Which of these 13 crystals that contain lutetium has an electronic permittivity of 3.8, give or take 0.1? We go through them one by one, computing the electronic permittivity with r2SCAN in the unnamed plane-wave code.

Here is the minimum direct gap for each candidate, taken from earlier calculations:

| candidate | minimum direct gap (eV) |
|---|---|
| Lu2MgHfO6 (R3) | 5.2 |
| Lu2O3 (R-3c) | 4.6 |
| LuYIn2O6 (Imm2) | 2.8 |
| LuTa3O9 (Pnma) | 3.2 |
| Lu2O3 (C2/m) | 4.4 |
| LuTa2InO8 (P2) | 4.3 |
| LuNbO4 (C2/m) | 4.0 |
| LuVO4 (I4_1/amd) | 3.3 |
| LuNbSiGeO8 (I-4m2) | 3.5 |
| KLuS2 (R-3m) | 3.6 |
| Lu3NbO7 (Pnma) | 3.2 |
| Ba2LuSbO6 (Fm-3m) | 4.4 |
| LaLuF6 (P2/m) | 7.1 |

We lean on earlier results for crystals that contain lutetium here, which show that those with a larger minimum direct gap mostly have a lower electronic permittivity.

Our first pick is LuVO4. It comes out at 4.1.

The value lies above the target. A crystal with a larger minimum direct gap should help, so LuNbO4 (4.0 eV) is next, giving 4.1.

The result is too high, so a crystal with a larger minimum direct gap comes next: Lu2O3 (R-3c), with a minimum direct gap of 4.6 eV. It gives 4.0.

We're above the target, so we pick Lu2MgHfO6, whose minimum direct gap of 5.2 eV is larger. That gives 3.9.

That settles it: this crystal is the one we were looking for.